For MnFe5Co (Cm), the volume per atom depends on biaxial strain in the (100) plane. The aim is a value of 11.435 Å³, within 0.010 Å³. The calculations are done with PBE in Quantum ESPRESSO. The settings at which a calculation may be performed are restricted to 0, +0.5, +1 and +1.5 %.

The first run is at +0.5 %. It gives 11.509 Å³. So far the result was too high. It is known that stretching a crystal usually gives it more volume. That pointed to 0 % as the next setting. The run gave 11.431 Å³. This is within the tolerance. The search ends here.